A screen of crystals of space group P-3m1 that contain carbon by volume per atom

The aim is to find, among 9 crystals of space group P-3m1 that contain carbon, a crystal with a volume per atom of 22.7 Å³ within 0.6 Å³. Candidates are calculated one after another with PBE in VASP. The table below lists the mean atomic mass of each candidate, which is already known.

| candidate | mean atomic mass (u) |
|---|---|
| SiC4 | 15.2 |
| Sn4C | 97.4 |
| Y2MgC2 | 45.2 |
| ZrHf2C3 | 80.7 |
| BeSn2C2 | 54.1 |
| K3ErC2 | 51.4 |
| B3C2 | 11.3 |
| C | 12.0 |
| Al2C3 | 18.0 |

Within crystals of space group P-3m1 that contain carbon, those with a higher mean atomic mass have mostly shown a larger volume per atom in earlier results, and this guides the search.

The first candidate is B3C2, and its volume per atom comes out as 7.4 Å³.

The result lies below the target. The next candidate therefore has a higher mean atomic mass: ZrHf2C3, at 80.7 u, which gives 12.7 Å³.

To bring the value up, the search moves to a higher mean atomic mass. With 97.4 u, Sn4C is chosen, and it gives 22.8 Å³.

This crystal is the one that was looked for, and the search ends here.